Sought is a crystal among 10 crystals that contain iodine whose formation energy lies within 0.060 eV/atom of −1.684 eV/atom. Calculations use r2SCAN in VASP 6.6.1, one candidate after another. Given data: the mean nearest-neighbour distance of every candidate, taken from earlier calculations.

```
candidate           structure  mean nearest-neighbour distance (Å)
K4I3Cl                  Pm-3m                                3.472
Li4IN                    R-3m                                2.159
MgZnIN                    R3m                                2.391
CsScI4                   Cmmm                                3.026
Cs2TeI4Cl2             I4/mmm                                3.068
Cs2PtI3F3                Fmm2                                2.503
ZnCdIN                    R3m                                2.462
TlPbI3       cubic perovskite                                3.403
Cs2LiLaI6               Fm-3m                                3.260
Cs2Pb2I3Br3            Pmc2_1                                3.231
```

For crystals that contain iodine, earlier results suggest that a larger mean nearest-neighbour distance mostly comes with a lower formation energy. The candidates are picked with this in mind.

First comes Li4IN. Its formation energy is −0.798 eV/atom. Above the target: a larger mean nearest-neighbour distance is needed, and CsScI4, at 3.026 Å, gives −1.639 eV/atom. Since this result meets the target within the tolerance, this crystal is the answer.